Which of the crystals that contain phosphorus has the shear modulus we want

The goal: among 11 crystals that contain phosphorus, find a shear modulus of 51.2 GPa. Within 2.0 GPa is fine. The shear modulus comes from SevenNet-l3i5, run in SevenNet 0.13.0, candidate by candidate. First, the mean nearest-neighbour distance of each candidate. These come from earlier calculations.

| candidate | structure | mean nearest-neighbour distance (Å) |
|---|---|---|
| InP | wurtzite | 2.58 |
| Li2TaPO6 | P4/m | 1.89 |
| InP | NiAs type | 2.79 |
| Al8Sb3AsP4 | R3m | 2.46 |
| Nb4Ni3P8 | P-4m2 | 2.35 |
| Al2GaInSb2AsP | Cm | 2.53 |
| MgZnPI | Pm | 2.49 |
| Fe2BiP | P-6m2 | 2.42 |
| V2ZnP4O14 | P-1 | 1.60 |
| Ta2BP | R-3m | 2.35 |
| AlP | zinc blende | 2.38 |

Here is a useful trend. Among crystals that contain phosphorus, when the mean nearest-neighbour distance is larger, the shear modulus is mostly lower. Earlier results show this. We follow it. The first run is Al2GaInSb2AsP, and it gives 24.6 GPa. That's below the target. We go for a smaller mean nearest-neighbour distance: Nb4Ni3P8, with 2.35 Å. Result: 52.3 GPa. That matches 51.2 GPa. This is the one. It took two runs.